Finding the biaxial strain in the (100) plane that gives Cd3HgTe4 (Cm) a chosen mean nearest-neighbour distance

Target: a mean nearest-neighbour distance of 2.7871 Å ± 0.0008 Å for Cd3HgTe4 (Cm). Setting varied: biaxial strain in the (100) plane. Method: Stillinger-Weber, run in LAMMPS 22 Jul 2025. Only the settings -1, 0, +1 and +2 % are available for runs.

At 0 % the first run gives 2.8013 Å. The result so far is too high. As stretching a crystal usually moves its atoms apart, the search moves to -1 %, which yields 2.7871 Å. The target 2.7871 Å is met within the tolerance, and the search ends.